### Finding the strain along [1-100] under uniaxial stress that gives AlGa3In2N6 (P31m) a chosen volume per atom

The task here is to find the strain along [1-100] under uniaxial stress that brings the volume per atom of AlGa3In2N6 (P31m) to 12.63 Å³, with a tolerance of 0.02 Å³. The answer comes from calculations with PBEsol using the unnamed code. Calculations are available only at the following settings: -3, -1.5, 0, +1.5 and +3 %.

A first run at 0 % yields 12.47 Å³.

The value so far is too low. Since stretching a crystal usually gives it more volume, the next setting should lie on the side this indicates, so we try +3 %. It gives 12.63 Å³. With this, the target of 12.63 Å³ is met within the tolerance, and the search is complete.